Which of 14 crystals with the zinc-blende structure has a minimum direct gap of 3.43 eV, within 0.20 eV? We answer this by calculating the minimum direct gap of one candidate after another with PBE+D3(BJ) in Quantum ESPRESSO. Structural relaxation had been carried out with PBEsol before the present calculations. The table below gives the known mean atomic mass for every candidate.

| candidate | mean atomic mass (u) |
|---|---|
| BAs | 43 |
| InP | 73 |
| GaP | 50 |
| GaN | 42 |
| AgCl | 72 |
| CdSe | 96 |
| SiC | 20 |
| BP | 21 |
| BSb | 66 |
| CdTe | 120 |
| ZnS | 49 |
| AlN | 20 |
| AlP | 29 |
| BN | 12 |

Earlier results for crystals with the zinc-blende structure link a higher mean atomic mass to a smaller minimum direct gap in most cases, and the candidates are chosen accordingly.

AlP is calculated first and gives a minimum direct gap of 3.22 eV. Since the result falls short of the target, the next candidate has a lower mean atomic mass. This is SiC (20 u), which gives 4.56 eV. The linear estimate from the last two results places the target near a mean atomic mass of 28 u. The closest remaining candidate is BP, at 21 u, which yields 3.43 eV. The value for BP, 3.43 eV, meets the target of 3.43 eV after three runs.